**BiBr3 (single layer): share of Br replaced by Cl needed for a given mean nearest-neighbour distance**

Target: mean nearest-neighbour distance of 2.7324 Å for BiBr3 (single layer), within 0.0050 Å. Setting to vary: share of Br replaced by Cl. Calculations with PBEsol in GPAW 26.7.0. Settings are limited to 0, 16.7, 50, 83.3 and 100 %. Other values cannot be run.

Initial setting 16.7 %. Got 2.8108 Å. Over the target. A second setting is needed, 83.3 %. Result is 2.7321 Å. Close enough to 2.7324 Å. Search done after two runs.